# Picking a crystal with a set minimum direct gap from crystals that contain tungsten

The question is which of 14 crystals that contain tungsten has a minimum direct gap of 1.46 eV, within 0.04 eV. The minimum direct gap is calculated with GLLB-SC in GPAW, one candidate at a time. The crystal structures had been relaxed with rev-vdW-DF2 before these calculations. Below is the mean atomic mass of each candidate, which is known in advance.

```
candidate,mean atomic mass (u)
Cu2WSe2S2 (P2),76.1
W3MoS8 (Pmm2),75.3
WMoTe4 (Pmmn),131.7
W2TeSe3 (P3m1),122.0
W2SeS3 (Pm),90.5
WMoTe2Se2 (P3m1),115.5
WMoS4 (P-6m2),68.0
W2Te3Se (C2/m),138.2
WTeS (P-3m1),114.5
WMoTe3Se (C2/m),123.6
W4Se7S (P3m1),110.0
WMo3Te3Se5 (P3m1),104.1
W3MoTe8 (Pmm2),139.0
WMoTeSe3 (P3m1),107.4
```

To pick the next candidate, it helps that earlier results for crystals that contain tungsten show the minimum direct gap mostly falling as the mean atomic mass rises: a higher mean atomic mass tends to mean a smaller minimum direct gap.

I began with W3MoTe8 and got a minimum direct gap of 1.19 eV. With the last result too low, W2TeSe3 follows (mean atomic mass 122.0 u, which is lower), and it gives 1.48 eV. With that, the search is over, since this crystal meets the target within tolerance.